**Finding the strain along [001] under uniaxial stress that gives FeCoNi (P2/m) a target volume per atom**

Which strain along [001] under uniaxial stress brings the volume per atom of FeCoNi (P2/m) to 11.11 Å³, give or take 0.01 Å³? The answer comes from EAM calculations in LAMMPS. At present, the runs are limited to -1.6, -0.8, 0, +0.8 and +1.6 %.

First, at 0 %: 11.21 Å³.
So far the result is too high, and stretching a crystal usually gives it more volume. This points to -0.8 % as the next setting. It gives 11.16 Å³.
By a linear estimate from the last two runs, the target lies at about -1.60 %. Running at -1.6 %, the nearest available setting, gives 11.11 Å³.
Since this lies within the tolerance of the target, no further runs are needed.